The aim was to find, among 11 crystals of space group I-4m2 that contain oxygen, a crystal whose effective hole mass equals 0.6 mₑ to within 0.1 mₑ. Each candidate was calculated in turn using PBE in GPAW. For reference, the previously calculated minimum direct gap of each candidate is given in the table.

| candidate | minimum direct gap (eV) |
|---|---|
| LaTi2TaO8 | 2.64 |
| ZrHfGe2O8 | 3.99 |
| Hf2SiGeO8 | 4.73 |
| LaTaGe2O8 | 2.93 |
| HfSi2SnO8 | 2.66 |
| HfSi2GeO8 | 1.26 |
| ScNbSi2O8 | 3.04 |
| HfGeO4 | 2.96 |
| NbSi2BiO8 | 1.02 |
| Hf2TiSiO8 | 3.70 |
| HfTiSi2O8 | 2.62 |

Among crystals of space group I-4m2 that contain oxygen, earlier results show that a larger minimum direct gap generally goes with a larger effective hole mass. This trend guided the choice of candidates.

For the first candidate, ScNbSi2O8, the calculation gave 2.6 mₑ.

Since the value was too high, HfSi2GeO8 was calculated next, its minimum direct gap of 1.26 eV being smaller. The result was 2.1 mₑ.

With the result above the target, the search moved to NbSi2BiO8, whose minimum direct gap is smaller at 1.02 eV, and obtained 0.6 mₑ.

This crystal thus satisfies the target of 0.6 mₑ and concludes the search.